# Finding the share of O replaced by S that gives Li2O (antifluorite) a chosen density

Calculations with PBE in VASP 6.6.1 are used to find the share of O replaced by S at which the density of Li2O (antifluorite) comes to 1.713 g/cm³, within 0.020 g/cm³. Runs are possible at 0, 25, 50, 75 and 100 %, and not at any setting in between.

The result of the first run, at 0 %, is 2.005 g/cm³.

The first run used a setting at one end of the available range, and its result was too high. Only settings on one side of it remain, so the next run uses 50 %, which gives 1.790 g/cm³.

Following a straight line through the last two runs, the target lies near 68 %. The next run uses 75 %, the nearest setting, and gives 1.717 g/cm³.

The result lies within the tolerance, and the search stops here.

The runs described so far are gathered below, listed in the order in which they were performed.

```
share replaced (%)  density (g/cm³)
0                             2.005
50                            1.790
75                            1.717
```